Finding the strain along [001] under uniaxial stress that gives In3AsPN (Cm) the wanted volume per atom

We look for the strain along [001] under uniaxial stress at which In3AsPN (Cm) has a volume per atom of 22.38 Å³, within 0.01 Å³, and run PET-OMAD-S calculations in UPET to find it. Only -0.8, 0, +0.8 and +1.6 % are available as settings for the runs.

Starting at 0 %, we obtain 22.41 Å³. So far the result is too high. We know that stretching a crystal usually gives it more volume, so the next run uses −0.8 % and gives 22.36 Å³. No setting reaches 22.38 Å³ within the tolerance. The target lies between the results for −0.8 % and 0 %, but neither comes close enough. The closest is −0.8 %, with 22.36 Å³. A straight line between the two results reaches 22.38 Å³ at about −0.48 %.